This section looks for a crystal among 13 crystals that contain nitrogen whose band gap is 7.362 eV, within 0.200 eV. Candidates are calculated one after another with TASK in GPAW 26.7.0. For the crystal structures, a prior relaxation with PBEsol was used.

Below, each candidate is shown with its mean atomic mass, which is available in advance.

```
candidate   structure  mean atomic mass (u)
Si3N4           Fd-3m                    20
Ge5SnN8           I-4                    42
SiGe5N8           I-4                    36
GaN          wurtzite                    42
NaCNO             R3m                    16
AlBN2          Pmc2_1                    16
ScN          P6_3/mmc                    29
InN          wurtzite                    64
ScGa2N3         I-4m2                    38
Ca3SbN          Pm-3m                    51
SiGeSnN4   I2_12_12_1                    39
YScInN3          Imm2                    48
Al3NO3           R-3m                    20
```

Guided by earlier results for crystals that contain nitrogen, the search assumes that a higher mean atomic mass mostly means a smaller band gap. For SiGeSnN4, the first candidate, the result is 2.762 eV. That is too low, so a crystal with a lower mean atomic mass comes next: NaCNO, with 16 u. It gives 7.366 eV. The search ends here, since this crystal meets the target of 7.362 eV.